For Ga2In3Sb4As (R3m), we seek the biaxial strain in the (0001) plane that brings the mean nearest-neighbour distance to 2.712 Å, allowing a deviation of 0.001 Å. The values come from MACE calculations with MACE-MPA-0. Calculations are available at -2.4, -1.6, -0.8 and 0 % and at no other settings.

Starting at 0 % gives a value of 2.729 Å.
So far the result is too high. It is known that stretching a crystal usually moves its atoms apart, and this points the search toward −0.8 %. The value there is 2.721 Å.
Fitting a straight line to the last two runs gives an estimate of about −1.70 % for the target. With −1.6 % as the nearest available setting, the result is 2.712 Å.
With this result inside the tolerance, the search stops here, having taken three runs.